I search 8 films with (001) faces for an ionisation energy of 5.65 eV, within 0.10 eV, calculating each candidate in turn with vdW-DF-cx in VASP 6.6.1. The crystal structures used here had been relaxed beforehand with PBE. The band gap of each candidate is known from earlier calculations and is listed below.

| candidate | crystal structure | film | band gap (eV) |
|---|---|---|---|
| HfO2(001) | rutile | 19.4 Å | 3.42 |
| AlPO4(001) | P2_1 | 13.5 Å | 4.49 |
| SiO2(001) | P4_12_12 | 10.6 Å | 3.61 |
| Si3Ge(001) | C2/m | 20.0 Å, H-capped | 0.74 |
| PtSiS(001) | P2_13 | 5.8 Å | 0.90 |
| YNbO4(001) | P2/c | 10.6 Å | 3.43 |
| Cs2CdF4(001) | I4/mmm | 22.3 Å | 3.87 |
| CsGaS2(001) | C2/c | 11.0 Å | 2.56 |

Earlier results for films with (001) faces show that those with a larger band gap mostly have a higher ionisation energy. I use this to choose the next candidate. The search begins with YNbO4(001). Its ionisation energy is 7.29 eV. The result is above the target. Next is PtSiS(001), with a smaller band gap of 0.90 eV, which gives 5.67 eV. The result lies within the tolerance, so this crystal is the one sought.